Which of the crystals that contain thallium has the wanted density

Find which of 11 crystals that contain thallium has a density within 0.1 g/cm³ of 8.7 g/cm³. Each candidate is calculated in turn, using PET-MAD-S 1.6 in UPET 0.3.1.

The mean atomic mass, already known for each candidate, is listed below.

| candidate | structure | mean atomic mass (u) |
|---|---|---|
| ZnGaTlO4 | R3m | 57.6 |
| Tl2BrCl | P4mm | 131.0 |
| Na2TlWF6 | Fm-3m | 54.8 |
| Tl4PbTe3 | I4/mcm | 175.9 |
| Mg2TlCd | F-43m | 91.3 |
| Tl5CuSe8 | P-42m | 122.7 |
| AlTlF4 | I4/mcm | 51.2 |
| Ga4In3TlC6 | Pm | 64.3 |
| NbTl3Se4 | I-43m | 127.7 |
| AlTlF4 | C2/c | 51.2 |
| GaTlAg2O4 | P-3m1 | 69.2 |

In earlier results for crystals that contain thallium, the mean atomic mass and density mostly rise together, a higher mean atomic mass going with a higher density. This shapes the choice.

1. Candidate 1 is ZnGaTlO4, with a density of 7.8 g/cm³.
2. Too low. We therefore take Mg2TlCd, whose mean atomic mass is higher (91.3 u), and obtain 6.5 g/cm³.
3. The result for Mg2TlCd moved away from the target, against the rule of thumb, so the mean atomic mass is not all that counts. The search continues. Since the value falls short of the target, we choose a higher mean atomic mass: Tl4PbTe3 (175.9 u), which gives 8.7 g/cm³.

The target of 8.7 g/cm³ is met by Tl4PbTe3 (8.7 g/cm³), after three runs.